I went looking among 13 crystals of space group P-43m for one with an elastic constant C12 of 57 GPa (tolerance 7 GPa), running UPET with PET-OMat-S on one candidate after another. From earlier calculations, the mean nearest-neighbour distance of each candidate is already known:

<table>
<tr><th>candidate</th><th>mean nearest-neighbour distance (Å)</th></tr>
<tr><td>Ga4Sb3As</td><td>2.5964</td></tr>
<tr><td>Zn4TeSe3</td><td>2.5218</td></tr>
<tr><td>Y3BePS4</td><td>2.3836</td></tr>
<tr><td>Na3YZnSe4</td><td>2.7180</td></tr>
<tr><td>Ta3SiC4</td><td>1.9891</td></tr>
<tr><td>Mg3Cu3P4</td><td>2.4219</td></tr>
<tr><td>Li3NbS4</td><td>2.3837</td></tr>
<tr><td>Mg3Cu3Sb4</td><td>2.6917</td></tr>
<tr><td>ZnCd3Se4</td><td>2.5749</td></tr>
<tr><td>Ni4N</td><td>1.7433</td></tr>
<tr><td>Mo3SiC4</td><td>1.9475</td></tr>
<tr><td>Al3BN4</td><td>1.7467</td></tr>
<tr><td>Rb4MoSe4</td><td>2.9063</td></tr>
</table>

From what we already know about crystals of space group P-43m, a lower elastic constant C12 usually comes with a larger mean nearest-neighbour distance. That guided the next pick.

The first crystal I calculated was Ni4N, which gave 178 GPa. The result exceeded the target, and a candidate with a larger mean nearest-neighbour distance was chosen, Mg3Cu3P4 at 2.4219 Å. This gave 59 GPa. That makes this the crystal I was after, matching 57 GPa closely enough.